Calculations with MACE-MPA-0 in MACE are used to find the pressure at which the density of GaIn3Te2S2 (F222) equals 5.463 g/cm³ within 0.060 g/cm³. The available settings are 0, 1.5, 3, 4.5 and 6 GPa. No other setting can be run.

Starting at 0 GPa, the result is 5.141 g/cm³.

It is known that pressure raises the density. Because the current value is too low, the next run used 1.5 GPa and obtained 5.460 g/cm³. This meets the target. The answer is 1.5 GPa, with 5.460 g/cm³, found in two runs.